Problem: 17 films with (11-20) faces that contain carbon are candidates for a work function of 4.693 eV, within 0.060 eV. We calculate them one by one with PBEsol in GPAW 26.7.0. From earlier calculations, the candidates have the following values of mean nearest-neighbour distance.

```
candidate	crystal structure	film	mean nearest-neighbour distance (Å)
ScTaC2(11-20)	R-3m	4.8 Å	2.156
Ta2C(11-20)	CdI2 type	4.6 Å	2.099
K2Sn2TeC(11-20)	P3m1	3.8 Å	2.720
Si2GeC(11-20)	R3m	5.0 Å	1.999
Si3Ge4C(11-20)	P3m1	7.5 Å	2.215
WMoC2(11-20)	P-6m2	4.3 Å	2.071
KAgMo2C2(11-20)	P-6m2	6.2 Å	2.243
Ca2Y2As2C(11-20)	P-6m2	10.4 Å	2.588
SiGe2C(11-20)	P3m1	3.5 Å	1.950
TiNb4AlC2(11-20)	P-6m2	6.1 Å	2.254
MoC(11-20)	–	7 Å, C at the surface	2.101
TiTaC2(11-20)	R-3m	9.3 Å	2.124
Si3C(11-20)	R3m	8.3 Å	2.000
HfWC(11-20)	–	8 Å, Hf at the surface	2.100
Ge3Sn2C(11-20)	P3m1	5.9 Å	2.269
ZrTiC2(11-20)	R-3m	8.0 Å	2.141
Si3GeSnC3(11-20)	P3m1	8.4 Å	1.949
```

Guide: in earlier results for films with (11-20) faces that contain carbon, the work function is mostly smaller where the mean nearest-neighbour distance is larger.

We start with Si2GeC(11-20): 4.888 eV. This is too high, so a crystal with a larger mean nearest-neighbour distance comes next: WMoC2(11-20), with a mean nearest-neighbour distance of 2.071 Å. It gives 4.472 eV. By a straight line through the last two points, the target needs a mean nearest-neighbour distance near 2.033 Å. Si3C(11-20), with 2.000 Å, is closest among the rest and yields 4.679 eV. This is the one looked for. It agrees with 4.693 eV within the tolerance.